Volume per atom of Bi (R-3m) as a function of strain along [1-100] under uniaxial stress

At what strain along [1-100] under uniaxial stress does the volume per atom of Bi (R-3m) reach 38.750 Å³, within 0.010 Å³? Calculations with BEEF-vdW in VASP are used to answer this. The available settings are limited to -1.5, 0, +1.5 and +3 %.

A first calculation at 0 % gives 38.849 Å³.

Given that stretching a crystal usually gives it more volume and that the present value is too high, the next run uses -1.5 %. Its result is 38.746 Å³. The result lies within the tolerance, so the search stops here.